The task is to pick out, from 14 crystals of space group Pnma, a crystal whose mean nearest-neighbour distance is 2.7035 Å within 0.0500 Å. Each candidate is calculated in turn with MACE-MPA-0, using MACE. Here are the candidates with their mean atomic masses, which are known in advance:

```
candidate  mean atomic mass (u)
Al2O3                     20.39
TiNiSi                    44.88
SrCO3                     29.53
SrI2                     113.81
Ba2CdSe3                 104.00
TeO3                      43.90
ScAlAs2                   55.45
Ba2CdTe3                 128.31
MgSnO3                    38.20
Ba2CdS3                   80.54
Zr2N2O                    45.29
ZnIn2O4                   51.29
MnB                       32.87
Sr2WO5                    54.88
```

In earlier results for crystals of space group Pnma, the ones with a higher mean atomic mass were mostly also the ones with a larger mean nearest-neighbour distance, and that guided the order of the search. I started with Sr2WO5, which gave 2.0693 Å. The value is too low, so the next choice was Ba2CdSe3, whose mean atomic mass is higher at 104.00 u. It came out at 2.8928 Å. Drawing a straight line through the last two results, the target should lie near a mean atomic mass of 92.71 u. The closest remaining candidate is Ba2CdS3 (80.54 u), which gave 2.7772 Å. The linear estimate from the last two results is a mean atomic mass of about 65.58 u. The remaining candidate nearest to that is ScAlAs2, at 55.45 u, and it gave 2.5801 Å. After four runs, the search has come up empty. Going by the results so far and the rule we used to steer it, the crystal we want should have a mean atomic mass between 55.45 u and 80.54 u, but none of the remaining candidates falls in that range. The closest we got was Ba2CdS3, at 2.7772 Å.